# Target Debye temperature for SnS2 (Fd-3m): search over the share of S replaced by O

We search for the share of S replaced by O that brings the Debye temperature of SnS2 (Fd-3m) to 285.0 K ± 6.0 K. All runs use PBEsol in VASP. The choice of setting is limited to 0, 12.5, 50, 75 and 100 %.

A first calculation at 75 % yields 380.9 K. The value is above the target. To find the direction, we run at 100 % and get 418.8 K.

A linear estimate from the last two runs puts the target near 12 %. We run at 12.5 %, the closest setting, and get 303.8 K. The direction was right, the step too short. We continue to 0 % and get 287.9 K. This lies within the tolerance. The search stops here, after four runs.

All runs described above are listed here in order.

```
share replaced (%)  elastic Debye temperature (K)
75                                          380.9
100                                         418.8
12.5                                        303.8
0                                           287.9
```